A substitution energy of −0.880 eV is wanted, within 0.030 eV. The candidates are 8 tantalum-doped crystals that contain carbon. Each is calculated in turn, with PBEsol in VASP.

Earlier work provides change in volume per atom for each candidate, as listed in the following table.

| candidate | crystal structure | defect | change in volume (%) |
|---|---|---|---|
| WSiC2 | P3m1 | Ta-doped, cell of 32 atoms | 0.629 |
| Ti3AlC | Pm-3m | Ta-doped, cell of 40 atoms | 0.320 |
| Hf4CN | Cmmm | Ta-doped, cell of 24 atoms | −0.934 |
| NbWSi3C5 | P3m1 | Ta-doped, cell of 40 atoms | 0.031 |
| YB2C2 | P4/mbm | Ta-doped, cell of 40 atoms | −2.675 |
| Nb4Al2CN | P-3m1 | Ta-doped, cell of 32 atoms | −0.069 |
| Hf2MoSiC4 | P3m1 | Ta-doped, cell of 32 atoms | −0.851 |
| Nb2Cr2CN | P4mm | Ta-doped, cell of 24 atoms | −0.016 |

Among tantalum-doped crystals that contain carbon, a larger change in volume per atom has mostly been found together with a lower substitution energy. The choice of candidates is guided by this. The search begins with Ta-doped Ti3AlC. It gives 0.691 eV. This is too high. So a crystal with a larger change in volume per atom is taken next: Ta-doped WSiC2, with 0.629 %. It gives −0.871 eV. The target of −0.880 eV is met by this crystal. The search stops here.